We searched for the strain along [11-20] under uniaxial stress that gave Mn3Ga2Co6Ge (P-3m1) a mean nearest-neighbour distance of 2.469 Å, within 0.001 Å. The calculations used MACE-MPA-0 in MACE 0.3.16. Runs were possible only at -4.5, -3, -1.5 and 0 %.

The first run was at −1.5 %. It gave 2.461 Å. We had a value that was too low. The physics was clear: stretching a crystal usually moves its atoms apart. So 0 % came next. Its result was 2.468 Å. That met the tolerance. The search was over after two runs.